## Candidate search for a specified minimum direct gap among crystals that contain phosphorus

This search looked for a crystal among 9 crystals that contain phosphorus whose minimum direct gap was 0.69 eV to within 0.03 eV. Each candidate was calculated separately with PBEsol+D3 in GPAW 26.7.0. Before these calculations, the structures had been relaxed with PBEsol. Each candidate is listed below with its mean atomic mass, which was known before the search.

```
candidate,structure,mean atomic mass (u)
Al2Ga6As7P,P3m1,64.2
AlGaAsP,Pmc2_1,50.7
In4AsP3,Cm,78.4
Al4AsP3,Cm,34.5
K4HgP2,R-3m,59.8
Ga4As3P,Amm2,66.8
ZnP2,P4_32_12,42.4
Ga5As3P2,Cm,63.5
CdP2,P4_32_12,58.1
```

The choice was guided by earlier results for crystals that contain phosphorus: in most of them, a higher mean atomic mass came with a smaller minimum direct gap.

Starting with ZnP2, the result was 1.45 eV.

Since the last result exceeded the target, Al2Ga6As7P was tried next, as its mean atomic mass of 64.2 u was higher. It gave 0.67 eV.

The tolerance was met with this crystal, and the search ended.